Finding the pressure that sets the lattice parameter a of WN (WC type)

For WN (WC type), the pressure is varied until the lattice parameter a lies within 0.002 Å of 2.842 Å. The lattice parameter a at each setting is calculated with PBEsol in GPAW. Runs are available only at 0, 4, 8 and 16 GPa.

The search starts at 4 GPa, where the value is 2.832 Å. Because pressure usually shortens the lattice parameters, a value that is too low calls for a move toward 0 GPa. That run gives 2.843 Å. The search is complete after two runs, since this value is within the tolerance. Linear interpolation between the runs places the exact value of 2.842 Å at about 0.36 GPa.